A screen of films with (101) faces by electron affinity

Our aim was to find a candidate among 12 films with (101) faces with an electron affinity within 0.1 eV of 5.0 eV. The calculations were done one crystal at a time in GPAW with PBE.

From earlier calculations we already know the band gap for every candidate. These values are shown here:

| candidate | crystal structure | film | band gap (eV) |
|---|---|---|---|
| TiO2(101) | rutile | 5.0 Å | 2.53 |
| Li2PdH4(101) | I4/mmm | 14.7 Å | 1.65 |
| Cu2GeO4(101) | I-42m | 4.1 Å | 0.17 |
| NaGaSe2(101) | I4/mcm | 4.9 Å | 1.98 |
| HfSnO4(101) | I4_1/amd | 9.7 Å | 1.91 |
| ZnIn2Se4(101) | I-42m | 10.5 Å | 1.02 |
| HfO2(101) | P4_2/nmc | 11.9 Å | 4.13 |
| Bi2SO2(101) | I4/mmm | 3.7 Å | 1.80 |
| In2CdSe4(101) | I-42m | 15.9 Å | 0.85 |
| PtS(101) | P4_2/mmc | 12.2 Å | 0.46 |
| Bi2SeO2(101) | I4/mmm | 7.5 Å | 1.70 |
| KInTe2(101) | I4/mcm | 8.5 Å | 1.37 |

For films with (101) faces, a larger band gap usually goes along with a smaller electron affinity, based on earlier results. This helped us choose the next candidate. For Cu2GeO4(101), our first candidate, we get an electron affinity of 6.8 eV. The result is too high. Bi2SeO2(101), with a band gap of 1.70 eV, is a candidate with a larger band gap, and it gives 3.1 eV. From a straight line through the last two results, the target lies at a band gap of about 0.91 eV. The nearest candidate left is In2CdSe4(101), with 0.85 eV, giving 4.9 eV. This matches 5.0 eV within the tolerance, so the search is over.